We searched for the biaxial strain in the (0001) plane that brought the mean nearest-neighbour distance of ZrSn3S8 (R-3m) to 2.586 Å, within 0.001 Å, using r2SCAN calculations in the unnamed plane-wave code. Runs were limited to -0.75, 0, +0.75 and +1.5 %, and the answer was sought among these settings only.

The search began with a run at 0 % and a result of 2.579 Å. The result was too low, and it is known that stretching a crystal usually moves its atoms apart. The search therefore moved to +1.5 %, which gave 2.591 Å. A linear estimate from the last two runs put the target at about +0.87 %, so we ran at +0.75 %, the closest setting available. It gave 2.585 Å. This met the requirement, and no further runs were made.